# Matching a required minimum direct gap within crystals of space group P3m1 that contain nitrogen

Goal: pick, from 9 crystals of space group P3m1 that contain nitrogen, a crystal with a minimum direct gap of 3.1 eV within 0.1 eV. The minimum direct gap comes from r2SCAN0 runs in VASP, one candidate at a time. We relax all structures with r2SCAN before these calculations. We have the mean atomic mass for all candidates in advance, as listed here.

| candidate | mean atomic mass (u) |
|---|---|
| GaIn2N3 | 56.90 |
| Ga5InN6 | 45.62 |
| AlB2PN2 | 17.93 |
| YAlBN3 | 28.12 |
| Al3In3PN5 | 43.87 |
| InB2PN2 | 32.57 |
| ScIn2N3 | 52.77 |
| AlIn2N3 | 49.77 |
| GaB2PN2 | 25.06 |

Earlier results for crystals of space group P3m1 that contain nitrogen show that a higher mean atomic mass mostly goes with a smaller minimum direct gap. This guides the choice of the next candidate.

The first calculation, for AlB2PN2, returns a minimum direct gap of 3.3 eV. Above target. Next comes GaB2PN2, with a higher mean atomic mass (25.06 u), and the result is 3.1 eV. This crystal meets the target of 3.1 eV, so the search ends after two runs.